Finding the strain along [0001] under uniaxial stress that gives AlH3 (R-3c) a chosen uniaxial stress

The task here is to find the strain along [0001] under uniaxial stress that brings the uniaxial stress of AlH3 (R-3c) to -1.08 GPa, with a tolerance of 0.20 GPa. The answer comes from calculations with PBE using GPAW. Calculations are available only at the following settings: -2, -1, +1 and +2 %.

We start at +2 % and obtain 2.17 GPa.

The value so far is too high. Since more stretching needs more tensile stress, the next setting should lie on the side this indicates, so we try -1 %. It gives -1.06 GPa.

This meets the target. At -1 % the value is -1.06 GPa, and the search took two runs.